**Maximum zone-centre phonon frequency without LO shift across crystals that contain silicon: a targeted search**

The question is which of 15 crystals that contain silicon reaches a maximum zone-centre phonon frequency without LO shift of 469 cm⁻¹ to within 30 cm⁻¹. Candidates are calculated one after another with PBEsol in VASP. Known mean atomic mass of the candidates:

```
candidate          mean atomic mass (u)
IrSi (CsCl type)                 110.15
Pd3Si2 (P-6m2)                    75.09
Si3Ge2SnN8 (C2)                   32.88
Si2GeSnO8 (C2/m)                  31.29
NbSi2C3 (P3m1)                    30.85
Hf2TiSiO8 (I-4m2)                 46.74
CoNiSiGe (P2_1/m)                 54.59
Cd3SiO (Pm-3m)                    76.26
ZrV2Si2 (I4/mmm)                  49.86
Co2NiPtSi4 (Pm)                   60.50
ZrSi2GeO8 (I-4m2)                 29.00
Zn4SiGeO8 (P3m1)                  35.02
LaSi2 (P4_132)                    65.03
InSi (rock salt)                  71.45
LuRu2Si2 (I4/mmm)                 86.66
```

Within crystals that contain silicon, the mean atomic mass and the maximum zone-centre phonon frequency without LO shift have so far tended to move in opposite directions, those with a higher mean atomic mass mostly having a lower maximum zone-centre phonon frequency without LO shift. This informs the selection. First to be calculated is Zn4SiGeO8, with 887 cm⁻¹. The result exceeds the target. The next candidate therefore has a higher mean atomic mass: InSi (71.45 u), which gives 215 cm⁻¹. A straight line through the last two results puts the target at a mean atomic mass of about 57.68 u. Of the remaining candidates, Co2NiPtSi4 (60.50 u) comes nearest, and it gives 459 cm⁻¹. This crystal is therefore the one sought, and no further candidates are examined.